# Locating a target longitudinal speed of sound within crystals of space group P-6m2

Among 10 crystals of space group P-6m2, one with a longitudinal speed of sound of 6.0 km/s, within 0.1 km/s, is sought. The longitudinal speed of sound is calculated for one candidate at a time at the PET-OMAD-S level with UPET 0.3.1.

Known values of the mean atomic mass are given for all candidates in the following table.

\begin{tabular}{lr}
\hline
candidate & mean atomic mass (u) \\
\hline
ZrHfTiN3 & 59.93 \\
HfTaCu2 & 121.63 \\
InAg3Au3Sn & 143.51 \\
TiMoSi2 & 50.00 \\
NbVN2 & 42.97 \\
Al2CuAg & 56.34 \\
Zr2HfNbN4 & 63.73 \\
Mg2AlGaAu4 & 116.65 \\
InCuAu2 & 143.08 \\
Ta6AlSiC4 & 99.07 \\
\hline
\end{tabular}

In previous results for crystals of space group P-6m2, the mean atomic mass and the longitudinal speed of sound tend to move in opposite directions, so a higher mean atomic mass is taken to indicate a lower longitudinal speed of sound when candidates are selected.

1. For InCuAu2, chosen as the starting candidate, the longitudinal speed of sound is found to be 3.2 km/s.
2. Since this result is too low, a crystal with a lower mean atomic mass is selected next: Ta6AlSiC4, with 99.07 u, which gives 5.4 km/s.
3. The value falls short of the target, so a candidate with a lower mean atomic mass is chosen. For ZrHfTiN3 (59.93 u), 6.9 km/s is obtained.
4. As the result is too high, Zr2HfNbN4 is calculated next, its mean atomic mass of 63.73 u being higher. It yields 6.8 km/s.

The wanted crystal could not be located among the candidates examined. It is inferred from the results and the governing rule that its mean atomic mass lies between 63.73 u and 99.07 u, a range in which no untried candidate is found. Across the four runs performed, the closest value, 5.4 km/s, was computed for Ta6AlSiC4.